## Screening of crystals of two elements for a chosen bulk modulus

The aim is a bulk modulus of 229 GPa (within 8 GPa) among 12 crystals of two elements. PET-OMAD-S calculations in UPET treat one candidate at a time. For each candidate, the volume per atom from earlier calculations is shown below.

| candidate | volume per atom (Å³) |
|---|---|
| LiSb (P4/mmm) | 20.97 |
| Ta2Rh (I4/mcm) | 16.64 |
| WO3 (ReO3 type) | 13.78 |
| Sc7Ti (P-6m2) | 22.55 |
| SrBi3 (Cu3Au type) | 30.92 |
| Mg3Sb2 (P-3m1) | 25.70 |
| MgSe (rock salt) | 20.20 |
| TaAs (I4_1md) | 17.08 |
| AlMo (Cmmm) | 14.89 |
| HfO2 (Pa-3) | 11.25 |
| BaF2 (fluorite) | 19.45 |
| SrSi2 (CdI2 type) | 22.59 |

Guided by earlier results for crystals of two elements, in which a larger volume per atom mostly accompanies a lower bulk modulus, the search picks candidates accordingly. Starting with Mg3Sb2 yields 45 GPa. A smaller volume per atom is needed, and WO3 (13.78 Å³) is calculated next, returning 234 GPa. This crystal is the one sought, and the search ends after two runs.